## A target maximum zone-centre phonon frequency without LO shift among crystals of four elements

The goal is to find, among 10 crystals of four elements, one with a maximum zone-centre phonon frequency without LO shift of 417 cm⁻¹ to within 20 cm⁻¹. We compute the maximum zone-centre phonon frequency without LO shift candidate by candidate, using PBE in VASP 6.6.1.

The table gives the mean atomic mass for all the candidates, known beforehand.

| candidate | structure | mean atomic mass (u) |
|---|---|---|
| Sr3Zr2SnO9 | P4/mmm | 47 |
| ZnCd2TeSe2 | P3m1 | 96 |
| LiH2ClO | Cmcm | 12 |
| Mg3Zn2CdS6 | P3m1 | 42 |
| Li2LuInO4 | I-4m2 | 46 |
| Ca3Ag3AsP2 | P-6 | 65 |
| InBSbAs | R3m | 81 |
| AlGa3SbP3 | Amm2 | 56 |
| BeCd3Te2Se2 | P3m1 | 95 |
| Li2MoSnO6 | R3 | 32 |

So for crystals of four elements, earlier results say the mean atomic mass and the maximum zone-centre phonon frequency without LO shift mostly move in opposite directions. A higher mean atomic mass tends to mean a lower maximum zone-centre phonon frequency without LO shift, and we pick on that basis. First up is Li2LuInO4, at 522 cm⁻¹. The value is too high. A crystal with a higher mean atomic mass is taken next, Sr3Zr2SnO9 (47 u), and gives 758 cm⁻¹. Here the rule of thumb fails, since Sr3Zr2SnO9 ends up further from the target, so something besides the mean atomic mass plays a part. Since the result is above the target, we pick a crystal with a higher mean atomic mass, namely AlGa3SbP3 (56 u). It gives 428 cm⁻¹. So this is the crystal we were looking for.